Which of 16 crystals of space group Imm2 has a band gap of 0.898 eV, within 0.200 eV? To answer this, we calculate the band gap of one candidate after another with HSE06@PBE in GPAW 26.7.0. The crystal structures used here had previously been relaxed with PBEsol.

For all candidates, the mean atomic mass is known in advance. The values are as follows.

```
candidate    mean atomic mass (u)
In3AsP2                     80.22
Ga2InAsP2                   65.19
Cd4HgSe5                   104.51
Al5AsP4                     33.37
AlB2P3                      23.59
YAlInN3                     45.45
AlIn2As2P                   72.91
Al2Ga3P5                    41.80
LaLuAl2O6                   46.38
NaLi5S3                     17.10
Hf3Sn3N8                    71.69
AlB2As3                     45.56
Zn5TeSe2S2                  67.66
AlB2N3                      15.10
BaCaZr2O6                   45.59
Al2GaIn2As5                 72.79
```

Since earlier results for crystals of space group Imm2 show that a higher mean atomic mass mostly accompanies a smaller band gap, we let the mean atomic mass guide the choice.

1. Starting with AlB2N3, we obtain 4.382 eV.
2. The value lies above the target, which points to a crystal with a higher mean atomic mass. For Ga2InAsP2, with 65.19 u, the result is 1.508 eV.
3. Joining the last two results by a straight line, we expect the target at a mean atomic mass of roughly 75.82 u. Among the candidates left, AlIn2As2P (72.91 u) is nearest, and its result is 1.312 eV.
4. Assuming a straight-line relation between the last two results, we arrive at a mean atomic mass of about 89.22 u. Taking In3AsP2, at 80.22 u the nearest remaining, we find 0.932 eV.

This crystal is therefore the one sought, and the search ends here.